Finding a crystal with a chosen defect formation energy among point defects in crystals that contain zirconium

Out of 17 point defects in crystals that contain zirconium, the goal is one with a defect formation energy of 4.7 eV, within 0.3 eV. Candidates are calculated one after another with MACE-MPA-0 in MACE.

The maximum shift of a host atom of every candidate is available from previous calculations, listed below.

| candidate | crystal structure | defect | max. shift of a host atom (Å) |
|---|---|---|---|
| Sr2ZrSnO6 | I4/m | Sr vacancy, cell of 29 atoms | 0.284 |
| ZrTiO4 | P2/c | Zr vacancy, cell of 35 atoms | 1.312 |
| ZrTiCN | R3m | C vacancy, cell of 27 atoms | 0.176 |
| Zr4HfN5 | I4/m | Zr vacancy, cell of 29 atoms | 0.110 |
| ZrHf4N5 | R-3m | Zr-on-Hf antisite (site 2 of 2), cell of 30 atoms | 0.056 |
| ZrTiPb2O6 | Imm2 | Zr-on-Ti antisite, cell of 40 atoms | 0.133 |
| ZrO2 | P2_1/c | O interstitial, cell of 25 atoms | 0.619 |
| ZrSi3O8 | P3 | O vacancy (site 4 of 4), cell of 35 atoms | 0.316 |
| ZrHf2CN2 | P-3m1 | C vacancy, cell of 23 atoms | 0.067 |
| ZrHfMo4 | F-43m | Mo vacancy, cell of 23 atoms | 0.043 |
| ZrTa4C5 | I4/m | C vacancy (next to 4 Ta and 2 Zr), cell of 29 atoms | 0.093 |
| Sr2ZrTiO6 | I4/m | O vacancy (6-fold site), cell of 29 atoms | 0.120 |
| ZrHf2TiO8 | Pm | O vacancy (next to 2 Hf and 1 Ti), cell of 23 atoms | 0.505 |
| ZrTi3O8 | P2 | O vacancy (site 1 of 4), cell of 23 atoms | 0.189 |
| ZrHf3Nb4N8 | P-6m2 | Zr-on-Hf antisite, cell of 32 atoms | 0.027 |
| Zr2TeSeS2 | – | Te-on-Se antisite, sheet, cell of 36 atoms | 0.058 |
| ZrHf3C4 | Cmmm | C vacancy (next to 4 Hf and 2 Zr), cell of 31 atoms | 0.110 |

Earlier results for point defects in crystals that contain zirconium show that those with a larger maximum shift of a host atom mostly have a higher defect formation energy. That is a useful guide when choosing the next candidate.

I started with the O interstitial in ZrO2, which gives 6.8 eV. Too high. A smaller maximum shift of a host atom should help, so the O vacancy in ZrHf2TiO8 is next, with a maximum shift of a host atom of 0.505 Å, and it gives 4.6 eV. So this crystal is the one, found after two runs.